# Searching among crystals that contain zinc for a prescribed band gap

Which of 13 crystals that contain zinc has a band gap of 0.741 eV, within 0.030 eV, is examined here with PBEsol in GPAW, the band gap being calculated for one candidate at a time. As a starting point, the formation energy of each candidate, as determined in earlier calculations, is shown below.

```
candidate	structure	formation energy (eV/atom)
ZnIn4CdSe8	C2	-0.54
MgZnCd2O4	P1	-1.51
Sc2ZnAuGe2	Pmm2	-0.65
Zn5CdO6	R3	-1.38
ZnBeHg2Te4	Pmm2	-0.24
LiZn7	P-6m2	-0.03
Zn4Ge2SnPbAs8	C2	-0.09
MnZn3	P4/mmm	-0.02
ZnAl	Cmmm	0.09
MgZn6CdO8	Cm	-1.54
Sr2ZnWO6	Fm-3m	-2.51
Zn3AsP	Pmm2	-0.08
ZnCd3Te2Se2	Cmm2	-0.47
```

In earlier results for crystals that contain zinc, crystals with a higher formation energy were mostly found to have a smaller band gap, and this was taken into account in choosing the next candidate. Calculation of ZnBeHg2Te4 as the first candidate yields 0.464 eV. This result is too low, so a crystal with a lower formation energy is taken next: ZnCd3Te2Se2, with a formation energy of -0.47 eV/atom. It gives 0.500 eV. The result lies below the target. Accordingly, Sc2ZnAuGe2, whose formation energy of -0.65 eV/atom is lower, is calculated next and gives 0.000 eV. Contrary to expectation, the calculation of Sc2ZnAuGe2 moves the result away from the target. The formation energy is thus not all that counts, and the search is continued. To raise the result, a crystal with a lower formation energy is selected: Zn5CdO6 (-1.38 eV/atom). Its calculation yields 0.397 eV. To raise the result, a crystal with a lower formation energy is selected: MgZn6CdO8 (-1.54 eV/atom). Its calculation yields 0.750 eV. The target of 0.741 eV is reached within the tolerance, and the search was completed after five runs with this crystal.